For PbO (single layer), we look for the biaxial strain in its plane at which the mean nearest-neighbour distance equals 2.367 Å within a tolerance of 0.002 Å. The answer is found by running SevenNet-0 calculations in SevenNet 0.13.0 at several settings. The settings available for runs are -2, -1, 0, +1 and +2 %, and each run uses exactly one of them.

At 0 %, the starting point, the calculation yields 2.352 Å. The result up to here was too low. Given that stretching a crystal usually moves its atoms apart, the appropriate next setting was +2 %, and it gave 2.370 Å. With the target enclosed by the runs at 0 % and +2 %, the search continues at +1 %, a setting between them, where the result is 2.361 Å. No setting met the tolerance. +1 % and +2 % are neighbouring settings whose results lie on either side of the target of 2.367 Å, but neither comes close enough. The closer of the two is +2 %, with 2.370 Å, and a straight line between the two results reaches the target at about +1.7 %.